The target is a minimum direct gap of 1.172 eV, with a tolerance of 0.060 eV. We compute candidates from 9 films that contain tellurium one after the other, using PBE in the unnamed code. The following table gives the mean nearest-neighbour distance of the candidates, as obtained in earlier calculations.

| candidate | crystal structure | film | mean nearest-neighbour distance (Å) |
|---|---|---|---|
| MgCd4Te4S(010) | Cm | 4.6 Å | 2.6592 |
| SnPbTeS(11-20) | R3m | 4.4 Å | 2.7473 |
| Zn4Te2SeS(010) | Cm | 8.3 Å | 2.4258 |
| GeSnTeSe(11-20) | R3m | 14.9 Å | 2.7433 |
| LiGaTe2(11-20) | R3m | 19.8 Å | 2.6074 |
| Zn6Cd2TeS7(11-20) | – | 8 Å, Te at the surface | 2.3444 |
| CdPbTe2(10-10) | R-3m | 7.8 Å | 2.9169 |
| MgTe(001) | rock salt | 11.9 Å | 2.8788 |
| Cd6TeSe2S3(10-10) | P31m | 6.5 Å | 2.5528 |

Among films that contain tellurium, a larger mean nearest-neighbour distance has mostly gone together with a smaller minimum direct gap in earlier results, and the search makes use of this.

We begin with CdPbTe2(10-10) and find 0.826 eV. The result lies below the target. We move to a smaller mean nearest-neighbour distance and choose MgTe(001) (2.8788 Å), which yields 1.041 eV. This is too low, so we take a crystal with a smaller mean nearest-neighbour distance next: SnPbTeS(11-20), whose mean nearest-neighbour distance is 2.7473 Å. It gives 1.425 eV. After three runs, we stop the search. Judging from the results and the rule that guides the search, the wanted crystal has a mean nearest-neighbour distance between 2.7473 Å and 2.8788 Å. No remaining candidate has a mean nearest-neighbour distance in this interval. Of the computed crystals, MgTe(001) comes closest, with 1.041 eV.